The task is to locate the shear strain between [0001] and [1-100] at which SiS2 (CdI2 type) reaches a band gap of 2.42 eV, with a tolerance of 0.01 eV. Calculations were done with DD-RSH-CAM in VASP 6.6.1. Structures used here had been relaxed beforehand with HSE06+D3. Runs are available only at 0, +2.25, +4.5 and +6.75 %.

The first run, at 0 %, gives 2.48 eV.

Run one was made at the end of the range and returned too high a value. That leaves settings on one side only. +4.5 % comes next and gives 2.42 eV. That is within tolerance of the target, so the search stops here.